**Screening crystals of space group I4/mmm for a target density**

Which of 13 crystals of space group I4/mmm has a density of 3.654 g/cm³, within 0.500 g/cm³? The density is calculated with r2SCAN in the unnamed code, one candidate at a time. The candidates, with their known mean atomic mass:

| candidate | mean atomic mass (u) |
|---|---|
| Bi2TeO2 | 116 |
| VIr3 | 157 |
| Fe2PdPt5 | 149 |
| TiGa2 | 62 |
| Zr3HfO8 | 48 |
| Ba2HfO4 | 74 |
| NbAl3 | 43 |
| KCuO | 40 |
| CoPt2 | 150 |
| Al7Pt | 48 |
| AlCd2Cu5 | 71 |
| Pt5Rh3 | 161 |
| TaPd2 | 131 |

For crystals of space group I4/mmm, earlier results link a higher mean atomic mass mostly to a higher density. The search uses this to choose candidates.

First candidate: Ba2HfO4, giving 7.339 g/cm³. The result is too high, so NbAl3 follows, with a lower mean atomic mass of 43 u. It yields 4.579 g/cm³. Since the value is too high, the search moves to a lower mean atomic mass: KCuO (40 u), giving 3.361 g/cm³. The value falls inside the tolerance, so the search stops with this crystal.